For TiVGe2 (Pmm2), the mean nearest-neighbour distance depends on biaxial strain in the (100) plane. Which value gives 2.638 Å, within 0.004 Å? PET-OMAD-S calculations in UPET decide. Only a limited set of settings is available. It consists of -3, -1.5, 0, +1.5 and +3 %.

Run one is at 0 %. It yields 2.616 Å.

Here the result is too low. It is known that stretching a crystal usually moves its atoms apart. Following this, we try +3 %. It yields 2.668 Å.

A straight line through the last two runs reaches the target near +1.3 %. The closest available setting is +1.5 %. It gives 2.638 Å.

That is close enough to 2.638 Å. The search stops after three runs.